At which biaxial strain in the (010) plane does the band gap of Ga2B3N5 (Cm) come to 3.26 eV, within 0.02 eV? We answer this with r2SCAN calculations in VASP 6.6.1. Runs are available at -1.5, -0.75, 0, +0.75 and +1.5 % and at no other setting.

A first calculation at 0 % gives 3.45 eV. Too high so far. Lacking a direction from a single run, we calculate at -0.75 % and obtain 3.54 eV. The last two runs define a straight line that hits the target at about +1.58 %. We calculate at the nearest available setting, +1.5 %, which gives 3.26 eV. This falls inside the tolerance, and no further run is needed.